Which of 13 crystals of four elements has a maximum zone-centre phonon frequency without LO shift of 188 cm⁻¹, within 20 cm⁻¹? The maximum zone-centre phonon frequency without LO shift was calculated for one candidate at a time with PBEsol in the unnamed code.

For each candidate, the mean nearest-neighbour distance has already been calculated. These values are collected below.

| candidate | structure | mean nearest-neighbour distance (Å) |
|---|---|---|
| Mg2GaAgSe4 | I-42m | 2.4786 |
| TiAlRhIr | P4mm | 2.6233 |
| Pb6Te2Se3S | P3m1 | 3.0678 |
| HfTiPb2O6 | I4mm | 2.0527 |
| TiNbRhMo | F-43m | 2.7100 |
| LaNbPb2O6 | Fm-3m | 2.2198 |
| YSc3InN5 | I4mm | 2.2321 |
| Si2GeSnC2 | P3m1 | 2.0361 |
| ZnInAsSe | R3m | 2.4857 |
| Sc3GaInN5 | Imm2 | 2.1845 |
| K2ZnCdAs2 | P-6m2 | 2.8607 |
| ZrTi2WN2 | Amm2 | 2.0639 |
| Li2CdCo6Si3 | Cmmm | 2.3738 |

Earlier results for crystals of four elements show that those with a larger mean nearest-neighbour distance mostly have a lower maximum zone-centre phonon frequency without LO shift. This tendency guides the choice of the next candidate.

For Sc3GaInN5, the first candidate, the calculated maximum zone-centre phonon frequency without LO shift is 642 cm⁻¹. As the result exceeds the target, the search moves to a larger mean nearest-neighbour distance. The next candidate, K2ZnCdAs2 (2.8607 Å), yields 223 cm⁻¹. To lower the result, a candidate with a larger mean nearest-neighbour distance is needed. Pb6Te2Se3S, at 3.0678 Å, gives 195 cm⁻¹. This crystal meets the target within the tolerance and is the one sought.